Suppose we need the minimum direct gap of W2MoO9 (Cmmm) to be 1.006 eV, within 0.007 eV. Calculations with PBE in Quantum ESPRESSO 7.5 tell us which biaxial strain in the (001) plane achieves this. Calculations are available only at the following settings: -1, -0.5, 0, +0.5 and +1 %.

The search opens with a run at +0.5 %, which gives 0.988 eV. The value is below the target, but a single run does not show the direction, so we try +1 % next and obtain 0.953 eV. The last step went the wrong way, so we go to the other side, to 0 %, which gives 1.022 eV. The two neighbouring settings 0 % and +0.5 % bracket the target of 1.006 eV, and neither comes within the tolerance. The nearer result belongs to 0 % and equals 1.022 eV. Drawing a straight line between the two results suggests that the target would be reached at about +0.24 %.

To summarise the procedure, the runs are set out below in the order in which they were carried out.

| strain (%) | minimum direct gap (eV) |
|---|---|
| 0.5 | 0.988 |
| 1 | 0.953 |
| 0 | 1.022 |